To find the biaxial strain in the (10-10) plane for which the Fermi velocity of Ru (hcp) equals 6.74 ×10⁵ m/s within 0.02 ×10⁵ m/s, we run a series of r2SCAN calculations in GPAW 26.7.0. The choice is restricted to the settings -1.5, -0.75, 0, +0.75 and +1.5 %, since runs are possible at these values only.

We start at 0 %, which gives 6.63 ×10⁵ m/s. That falls short of the target, but with one point we cannot say which way to move. A run at +0.75 % gives 6.54 ×10⁵ m/s. A linear estimate from the last two results puts the target near -0.92 %. We therefore run at -0.75 %, the closest available setting, and obtain 6.73 ×10⁵ m/s. This meets the tolerance, and the search ends here, having taken three runs in total.

For reference, every run described above is collected in the following table, in the order it was carried out.

| strain (%) | mean Fermi velocity (×10⁵ m/s) |
|---|---|
| 0 | 6.63 |
| 0.75 | 6.54 |
| -0.75 | 6.73 |